The question is which of 12 crystals that contain osmium has a minimum direct gap of 3.429 eV, to within 0.100 eV. The minimum direct gap is calculated for one candidate at a time with GPAW at the HSE06@PBE level. Before these calculations, the structures were relaxed using PBEsol. The table below gives the mean atomic mass of each candidate, which is known in advance.

| candidate | mean atomic mass (u) |
|---|---|
| OsGe (P2_13) | 131.43 |
| Os4Si3Ge (R3) | 114.73 |
| Sr2OsH6 (Fm-3m) | 41.28 |
| OsAs2 (Pnnm) | 113.36 |
| Mg2OsH6 (Fm-3m) | 27.21 |
| OsSbS (P2_1/c) | 114.68 |
| OsSe2 (Pnnm) | 116.06 |
| OsSnS (Pmn2_1) | 113.67 |
| Ca2OsH6 (Fm-3m) | 30.71 |
| Ba2OsH6 (Fm-3m) | 52.33 |
| Al2Os (I4/mmm) | 81.40 |
| OsP4 (P2_1/c) | 62.83 |

Earlier results for crystals that contain osmium show that those with a higher mean atomic mass mostly have a smaller minimum direct gap, and this guides the choice of candidate.

First in line is Mg2OsH6, with a calculated minimum direct gap of 4.590 eV. This is too high, so a crystal with a higher mean atomic mass is taken next: OsP4, whose mean atomic mass is 62.83 u. It gives 1.750 eV. Of the candidates not yet calculated, Sr2OsH6, with a mean atomic mass of 41.28 u, lies nearest to the linear estimate of 41.77 u. It gives 3.764 eV. On a linear estimate from the last two results, the target corresponds to a mean atomic mass of roughly 44.86 u. The closest remaining candidate is Ba2OsH6, at 52.33 u, which yields 3.405 eV. The result agrees with the target of 3.429 eV to within the tolerance, so this crystal is the one required.